This part of the report searches for the strain along [11-20] under uniaxial stress that gives Se (P3_221) a transverse strain of -0.217 %, within 0.040 %, based on calculations with PBE+D3(BJ) in GPAW 26.7.0. Only the settings -1.6, -0.8, +0.8 and +1.6 % were available for the runs.

The first run, at -1.6 %, gives 0.360 %.

Physics gives a clear hint here: a crystal that is stretched in one direction usually shrinks across it. With the value too high, the next setting to try was +0.8 %, and it produced -0.203 %. Since this result lies within the tolerance, the search was complete after two runs.